We search 11 crystals that contain antimony for an effective electron mass of 0.33 mₑ, within 0.07 mₑ. Each candidate needs its own calculation. These use PBE in VASP. For each candidate, the band gap is already known from previous calculations. The table collects them.

```
candidate     structure  band gap (eV)
Ca6SbPCl6        P4/mmm            1.8
Li2BiSbO4          Pmma            0.4
Ti2Pb4Sb2O13       Imm2            1.3
Nb2SbO7F           Amm2            0.9
TaSbP4O10            Pc            1.6
LiSbO3              R-3            2.8
Zr4BiSb3O14        R-3m            2.1
LiTiSnSbO6           R3            1.7
Sb2As2Te5Se          Pm            0.3
Zr2Co2SbAs          R3m            1.1
Rb2Mg2BiSb         P4mm            0.7
```

The choice is guided by earlier results for crystals that contain antimony. In those, the band gap and the effective electron mass mostly increase together. A larger band gap therefore points to a larger effective electron mass.

We start with TaSbP4O10. The result is 2.09 mₑ. We are above the target. Next is Sb2As2Te5Se, with a smaller band gap of 0.3 eV. Its result is 0.25 mₑ. The last two results give a linear estimate. The target should lie at a band gap of about 0.4 eV. Among those left, Li2BiSbO4 is closest at 0.4 eV. It yields 0.29 mₑ. This crystal meets the tolerance. The search ends after three runs.